We look for the pressure at which Cs2SnCl6 (Fm-3m) has a minimum direct gap of 2.45 eV. A result within 0.01 eV of this counts as a match. All runs use LDA in PySCF. The atomic positions and cell shapes come from an earlier relaxation with r2SCAN. We cannot choose any setting we like here. The only ones we can run are 0, 0.5, 1 and 2 GPa.

To start, we run the calculation at 0.5 GPa. It gives 2.38 eV.

This is too low. From one run alone we cannot tell which way to move, so a second run is made at 0 GPa. It gives 2.45 eV. This is within the tolerance, so we stop. In total the search needed two runs.